Which of these 13 crystals of space group I-42m has an elastic constant C13 of 36.6 GPa, within 1.0 GPa? I calculated the elastic constant C13 one candidate at a time with PET-MAD-S 1.6 in UPET.

Earlier calculations give the mean nearest-neighbour distance of every candidate, listed below.

| candidate | mean nearest-neighbour distance (Å) |
|---|---|
| ZrZnCu2Se4 | 2.44 |
| Al4Bi2SbP | 2.54 |
| Li2HgPbTe4 | 2.76 |
| CdAg2SiS4 | 2.30 |
| TiZnCu2Se4 | 2.42 |
| Be2GaCuS4 | 2.17 |
| HfZnCu2Se4 | 2.44 |
| Al2GaBN4 | 1.72 |
| Si7Pb | 2.40 |
| ScZn2CuS4 | 2.34 |
| Cu2HgSbS4 | 2.37 |
| BeAg2SnSe4 | 2.40 |
| Zn2AlCuS4 | 2.29 |

The choice leans on earlier results for crystals of space group I-42m, where a larger mean nearest-neighbour distance has mostly meant a lower elastic constant C13.

1. Starting with Li2HgPbTe4, the calculated elastic constant C13 is 21.7 GPa.
2. The result is below the target, so the next candidate should have a smaller mean nearest-neighbour distance. ZrZnCu2Se4 has 2.44 Å and comes out at 57.1 GPa.
3. The last two results, joined by a straight line, point to a mean nearest-neighbour distance of about 2.63 Å. Among the candidates left, Al4Bi2SbP is nearest, with 2.54 Å, and gives 40.1 GPa.

Nothing found after three runs. The goal was 36.6 GPa, and the results point to a mean nearest-neighbour distance somewhere between 2.54 Å and 2.76 Å. No candidate left to try sits in that range. The nearest value came from Al4Bi2SbP, with 40.1 GPa.